This entry searches 13 crystals that contain niobium for a formation energy of −0.9261 eV/atom, within 0.0800 eV/atom. Each candidate is calculated in turn with MACE-MPA-0 in MACE.

Earlier calculations provide these values of the mean nearest-neighbour distance:

| candidate | structure | mean nearest-neighbour distance (Å) |
|---|---|---|
| NbVN2 | Pmma | 2.1238 |
| Hf2TaNbC4 | C2/m | 2.2626 |
| Ti2NbN3 | I4/mmm | 2.0869 |
| BaNaNbBiO6 | F-43m | 2.2382 |
| YNbSiGeO8 | I-4m2 | 1.7853 |
| ZrNbN2 | P-6m2 | 2.2414 |
| NbCr2 | P6_3/mmc | 2.5814 |
| RbNbO3 | Amm2 | 2.1000 |
| TiNbMo2N4 | Cm | 2.0946 |
| Hf3NbO8 | P2/m | 2.0861 |
| TiNbO4 | P2_1 | 2.0365 |
| NbBiO4 | I4_1/a | 1.9959 |
| KNaTaNbO6 | Pmm2 | 2.0941 |

For crystals that contain niobium, the mean nearest-neighbour distance and the formation energy mostly rise together. Earlier results show this. The choice of the next candidate follows it.

RbNbO3 is calculated first. It gives −2.5254 eV/atom.

The value falls short. Moving to a larger mean nearest-neighbour distance, the next candidate is Hf2TaNbC4 (2.2626 Å). It gives −0.8570 eV/atom.

This crystal is the match. The search took two runs.